### Setting the density of ZrN (rock salt) through the share of N replaced by C

Goal: the share of N replaced by C at which ZrN (rock salt) has a density of 7.016 g/cm³, within 0.030 g/cm³. Calculations with PBE in VASP 6.6.1. Only 0, 25, 50, 75 and 100 % are available as settings.

Start at 0 %, giving 7.197 g/cm³.

Too high at the first run, which used the outermost setting. The next run therefore uses 25 % and gives 7.034 g/cm³.

This lies within tolerance. No further runs are needed.